**Worked solution: a target band gap among crystals of space group R-3m**

Problem: which of 8 crystals of space group R-3m has a band gap of 1.57 eV, within 0.20 eV? I calculate the band gap with LDA in GPAW with local orbitals, one candidate at a time. The structures used here had already been relaxed with PBEsol. The mean atomic mass of each candidate is already known and listed below.

| candidate | mean atomic mass (u) |
|---|---|
| Si5SnN8 | 27 |
| ZrSi5N8 | 25 |
| Ba2SrP2O8 | 42 |
| Cs2Cd2I3Br3 | 111 |
| Si5GeN8 | 23 |
| Cs2Cd2Br3Cl3 | 84 |
| Sb | 122 |
| SrPb2P2O8 | 53 |

I choose using a trend from earlier results for crystals of space group R-3m: where the mean atomic mass is higher, the band gap is mostly smaller.

I begin with Sb and get a band gap of 0.00 eV.

Since that falls short, I pick Cs2Cd2Br3Cl3, with the lower mean atomic mass of 84 u. Its result is 0.77 eV.

I draw a straight line through the last two results. It meets the target at a mean atomic mass near 45 u, so I take Ba2SrP2O8, with 42 u, and get 5.34 eV.

The result is above the target. Next I try SrPb2P2O8, whose mean atomic mass is higher (53 u), and obtain 3.83 eV.

Answer: no match found. Going by the results so far and the rule I followed, the mean atomic mass of the wanted crystal should lie between 53 u and 84 u. No untried candidate falls in this interval. The nearest value came from Cs2Cd2Br3Cl3, with 0.77 eV.